Runs with PBEsol in VASP were used to locate the biaxial strain in the (111) plane at which the static permittivity of MgSe (rock salt) equals 16.3 to within 0.2. We can run the calculations at -1.2, 0, +1.2 and +2.4 % and at no other setting.

Starting at +1.2 %, the result is 18.4. The result lies above the target, so a second point is needed to find the direction. At +2.4 % the value is 19.9. A linear estimate from the last two points puts the target near -0.5 %. The closest setting that can be run is 0 %, and it gives 17.2. Linearly, the last two runs point to about -0.8 %. The nearest setting is -1.2 %, and the calculation there gives 16.2. That result is within the tolerance of the target, which ends the search.